At which thickness of a hydrogen-capped film with (111) faces does the electron affinity of C (diamond) come to 0.92 eV? We accept results within 0.01 eV. The calculations use PW91 in Quantum ESPRESSO. The runs are limited to 6.2, 8.2, 10.3 and 12.3 Å.

The first run is at 6.2 Å. It gives 1.00 eV. The search started at one end of the range, and the result was too high. That leaves only the settings on one side. I chose 8.2 Å for the next run. The result was 0.92 eV. This result is within the tolerance. The search took two runs in total.